Here we go through 14 tantalum-doped crystals, calculating the substitution energy of one at a time with PBE in Quantum ESPRESSO, until one reaches 3.20 eV within 0.30 eV.

The change in volume per atom of each candidate is known from previous calculations and is given in the table.

\begin{tabular}{lrrr}
\hline
candidate & crystal structure & defect & change in volume (\%) \\
\hline
Ir3WO8 & Immm & Ta-doped, cell of 24 atoms & 1.33 \\
NbVN2 & Pmm2 & Ta-doped, cell of 32 atoms & 1.52 \\
HfTiSi4 & P2/c & Ta-doped, cell of 24 atoms & 0.20 \\
WMoO6 & P4/nmm & Ta-doped, cell of 32 atoms & 0.60 \\
VFeCoGe & F-43m & Ta-doped, cell of 32 atoms & 1.43 \\
Hf3TiO8 & I-42m & Ta-doped, cell of 24 atoms & -1.05 \\
ZrHfTi2Si8 & Cm & Ta-doped, cell of 24 atoms & 0.49 \\
TiC & rock salt & Ta-doped, cell of 32 atoms & 0.72 \\
Zr3HfO8 & Amm2 & Ta-doped, cell of 24 atoms & -0.67 \\
NbN & WC type & Ta-doped, cell of 36 atoms & -0.01 \\
TiN & rock salt & Ta-doped, cell of 32 atoms & 0.93 \\
GeSn3O8 & Immm & Ta-doped, cell of 24 atoms & 1.06 \\
NbBiO4 & P2/c & Ta-doped, cell of 24 atoms & 0.37 \\
Nb & bcc & Ta-doped, cell of 32 atoms & 0.03 \\
\hline
\end{tabular}

In earlier results for tantalum-doped crystals, a larger change in volume per atom usually came with a lower substitution energy. The search makes use of this.

The search begins with Ta-doped WMoO6. Its calculated substitution energy is -1.40 eV.

Since the value is too low, we move to Ta-doped Hf3TiO8, which has a smaller change in volume per atom (-1.05 %). The result is 3.41 eV.

The search ends here, since this crystal is the one sought.